There are 9 crystals of space group P2/m to choose from, and the goal is a volume per atom of 11.343 Å³ within 0.500 Å³. Candidates are calculated in turn with PBEsol in VASP.

The following list gives the mean atomic mass of each candidate, known in advance.

```
candidate  mean atomic mass (u)
LuScBiP                   115.0
In3SbAs2                  102.7
NiPt7                     178.0
Al3Ni2Ag                   51.0
Ta5Nb                     166.3
GaAgHg2O4                  80.3
ZrTi2NbN4                  42.0
TaSbSe5                    99.7
Au2PdPt                   173.9
```

The choice follows a trend seen in earlier results for crystals of space group P2/m: those with a higher mean atomic mass mostly have a larger volume per atom as well.

First up is In3SbAs2. Its volume per atom comes out at 24.305 Å³.

To bring the value down, the next candidate has a lower mean atomic mass: ZrTi2NbN4 (42.0 u). The result is 10.225 Å³.

A linear estimate from the last two points places the target near a mean atomic mass of 46.8 u. The nearest candidate left is Al3Ni2Ag (51.0 u), which gives 13.294 Å³.

No hit this time. The computed values point to a mean atomic mass between 42.0 u and 51.0 u for the crystal we are after, and no remaining candidate sits in that range. ZrTi2NbN4 came closest with 10.225 Å³.